Using GPAW 26.7.0 with PBEsol, we search for the pressure at which the change in volume per atom of BeTe (zinc blende) equals −1.521 %, allowing 0.100 %. Runs can be performed at 0.5, 1, 1.5 and 2 GPa, but not at any intermediate setting.

We start at 1.5 GPa, which gives −2.331 %.

The value is below the target. A second run at 1 GPa is needed to find the direction, and gives −1.583 %. This matches the target of −1.521 % within the tolerance, so the search ends.